# Locating a desired value of volume per atom among crystals that contain tantalum

Among 12 crystals that contain tantalum, a crystal with a volume per atom of 15.17 Å³, within 0.30 Å³, was sought by calculating the volume per atom of one candidate after another with LDA in SIESTA. The mean atomic mass of each candidate is already known and is listed in the following table.

```
candidate          mean atomic mass (u)
Ta4CN3 (Cmmm)                        97
TaMoTe4 (P-6m2)                     131
TaNbP2 (Imm2)                        84
TaMoS4 (Pmmn)                        68
TaNb2C3 (R32)                        67
Hf2Ta (P3m1)                        179
TaNb3C4 (P-6m2)                      63
ZrTa2MoSi2 (Fmm2)                   101
TaSn2SbO6 (I4/m)                     64
TaNb3P4 (C2)                         73
Ta3WO8 (P2/m)                        71
TaReSe4 (P2/m)                      114
```

For crystals that contain tantalum, earlier calculations indicate that the volume per atom is mostly larger where the mean atomic mass is higher. The search made use of this. A calculation for Hf2Ta, the first candidate, yields 19.27 Å³. Too high a value calls for a lower mean atomic mass, so TaReSe4, with 114 u, follows and gives 19.83 Å³. The result for TaReSe4 moved away from the target, contrary to the rule of thumb, which shows that the mean atomic mass is not the only factor. As the value is above the target, TaNb3P4 is chosen next for its lower mean atomic mass of 73 u, and it gives 15.31 Å³. This crystal is therefore the one that was sought, and the search ended there.